The question is which share of S replaced by Se gives Cd4TeS3 (Pmm2) a maximum zone-centre vibration frequency of 187.1 cm⁻¹, allowing a deviation of 5.0 cm⁻¹. I answer it with VASP 6.6.1, at the r2SCAN level. For this question I am restricted to runs at 0, 33.3, 66.7 and 100 %.

At 33.3 % the result is 272.1 cm⁻¹. That is too high, and one run does not show which way to go, so I make a second run at 100 %. It gives 184.2 cm⁻¹. This result lies close enough to 187.1 cm⁻¹, and the search ends after two runs. If I interpolate between the runs, exactly 187.1 cm⁻¹ falls at roughly 97.8 %.